Search over pressure for a chosen density of SiC (zinc blende)

At what pressure does the density of SiC (zinc blende) come to 3.335 g/cm³ within 0.006 g/cm³? I determined this with PBEsol calculations in Quantum ESPRESSO 7.5. The available runs cover 0, 2, 4 and 8 GPa and nothing in between.

My first calculation is at 0 GPa. It gives 3.222 g/cm³. With the value too low, I used what is known from physics: pressure raises the density. That pointed me to 4 GPa, and the run gave 3.279 g/cm³.

Drawing a straight line through the last two results puts the target at about 7.9 GPa. At 8 GPa, the nearest setting I can use, the result is 3.333 g/cm³. That is within the tolerance, so I ended the search here after three runs.